## Screening crystals of space group R3m for a target minimum direct gap

This search looks for a crystal with a minimum direct gap of 2.62 eV, within 0.10 eV, among 14 crystals of space group R3m. Each candidate in turn gets an LDA calculation in VASP. The crystal structures come from a prior relaxation with PBEsol.

Below, each candidate appears with its known mean atomic mass.

| candidate | mean atomic mass (u) |
|---|---|
| SnPb3Te2Se2 | 144.18 |
| ScAgO2 | 46.21 |
| CdPb3Te2Se2 | 143.39 |
| ScAgS2 | 54.24 |
| MgPb3Te2Se2 | 132.38 |
| ScAgSe2 | 77.69 |
| LiZn5O3F5 | 34.06 |
| LiMg5O3F5 | 19.39 |
| K2BrClO6 | 28.95 |
| Al2Ga3As5 | 63.77 |
| Si4GeC5 | 24.50 |
| LiCd5O3F5 | 50.86 |
| AlGa2In2P5 | 55.09 |
| HfSiC2 | 57.65 |

The choice follows a trend in earlier results for crystals of space group R3m: where the mean atomic mass is higher, the minimum direct gap is mostly smaller.

First, we calculate HfSiC2 and obtain 1.17 eV.

Since the value is too low, the next choice is Si4GeC5, with a lower mean atomic mass of 24.50 u. The calculation returns 2.65 eV.

The search therefore ends with this crystal as the one sought.